Search over share of P replaced by As for a target lattice parameter a of Al2PN (P3m1)

It is to be determined at which share of P replaced by As the lattice parameter a of Al2PN (P3m1) is 3.4521 Å, with a tolerance of 0.0030 Å. PET-OMAD-S calculations in UPET 0.3.1 are used for this. Runs are possible at 0, 33.3, 66.7 and 100 % and at no other settings.

A first run was made at 66.7 %, giving 3.4988 Å. The result is too high. Since one run does not show which way to go, a second run was made at 100 %, giving 3.5151 Å. The next run was made on the other side, at 33.3 %, because the last step had gone the wrong way. It gave 3.4769 Å.

Since the last step moved in the right direction but fell short, a run further on, at 0 %, was made and gave 3.4511 Å. The value is accepted, since it falls within the tolerance of the target. The search ends after four runs. Interpolation between the runs places the exact value of 3.4521 Å at about 1.3 %.